Question: at which biaxial strain in the (001) plane does the mean nearest-neighbour distance of TiGa3 (I4/mmm) reach 2.6109 Å, within 0.0020 Å? Calculations with LDA in CP2K 2026.2 are used to find out. Calculations are limited to -0.5, 0, +0.5 and +1 %.

The first setting tried is 0 %, which gives 2.6234 Å. So far the value is too high. Known from physics: stretching a crystal usually moves its atoms apart. Next run uses -0.5 % and gives 2.6102 Å. This meets the target of 2.6109 Å. Search ends. By interpolation, the 2.6109 Å mark falls near -0.473 %.